For Sr2TiSnO6 (P4/mmm), we search for the pressure that gives a volume per atom of 12.175 Å³ within 0.030 Å³. The runs use PET-OMAD-S in UPET. Calculations are available only at 0, 3, 6 and 9 GPa.

The first run, at 0 GPa, gives 12.575 Å³.

The current result is too high. It is known that pressure lowers the volume per atom. The search therefore moves to 6 GPa, which gives 12.162 Å³.

The result lies within the tolerance. The search ends after two runs.